At which pressure does the electronic permittivity of MgZn2O3 (P-3m1) reach 4.410, within 0.008? I answer this with PBE+D4 calculations in the unnamed code. The settings I can compute are limited to 0, 3, 6, 9 and 12 GPa.

My first run is at 0 GPa. It gives 4.508. My first run used the setting at one end of the range, and its result came out too high. That leaves only settings on one side, so I ran 3 GPa next, which gives 4.459. A straight line through the last two runs reaches the target at about 6.0 GPa. The nearest available setting is 6 GPa, which gives 4.415. This meets the target within the tolerance, which ends the search after three runs.

Below are the runs described above, listed from first to last.

| pressure (GPa) | electronic relative permittivity |
|---|---|
| 0 | 4.508 |
| 3 | 4.459 |
| 6 | 4.415 |